We want a crystal with an ionisation energy of 5.81 eV, to within 0.10 eV, from a list of 10 films with (001) faces. The calculations, with PBEsol in Quantum ESPRESSO, go one candidate at a time. Here is the mean nearest-neighbour distance for each candidate, as found in earlier calculations.

```
candidate,crystal structure,film,mean nearest-neighbour distance (Å)
Si5Se2O8(001),–,"9 Å, Se at the surface",1.6810
Si2GeN4(001),P2_1/m,13.6 Å,1.7413
MnF2(001),rutile,6.6 Å,1.9887
La2O3(001),P-3m1,18.1 Å,2.4155
GeO2(001),rutile,7.2 Å,1.8317
LiCl(001),rock salt,7.7 Å,2.4777
HfSO(001),P2_13,11.3 Å,2.1644
AgReO4(001),I4_1/a,11.3 Å,1.8584
PbSe(001),rock salt,15.4 Å,2.9326
Sb2O3(001),Pccn,8.1 Å,2.0065
```

In earlier results for films with (001) faces, the mean nearest-neighbour distance and the ionisation energy have mostly moved in opposite directions, so that a larger mean nearest-neighbour distance meant a lower ionisation energy. The search follows this trend.

Starting with Si5Se2O8(001), we find an ionisation energy of 6.48 eV. The last result lies above the target, which calls for a larger mean nearest-neighbour distance. The candidate AgReO4(001), at 1.8584 Å, yields 7.09 eV. Contrary to what the mean nearest-neighbour distance suggested, AgReO4(001) takes the result further from the target. The rule of thumb has its limits, and we carry on. To bring the value down toward the target, we take La2O3(001), with a larger mean nearest-neighbour distance of 2.4155 Å. Its result is 5.53 eV. This is too low, so the next candidate should have a smaller mean nearest-neighbour distance: Sb2O3(001), with 2.0065 Å. It gives 5.78 eV. That result lies within the tolerance, which makes this crystal the one being sought. The search ends after four runs.